Choice of the pressure for a given minimum direct gap of Mg3ZnO4 (R-3m)

Calculations with PBE in CP2K 2026.2 are used to find at which pressure the minimum direct gap of Mg3ZnO4 (R-3m) comes to 3.51 eV, within 0.02 eV. Before these calculations, all structures had been relaxed with PBEsol. Only the settings 0, 3, 6 and 9 GPa can be used.

We start at 9 GPa. The result is 3.73 eV. The starting setting was at the edge of the range, and its value is too high. So the search can only move one way. Next is 3 GPa, with a result of 3.50 eV. That is close enough to 3.51 eV. No further runs are needed.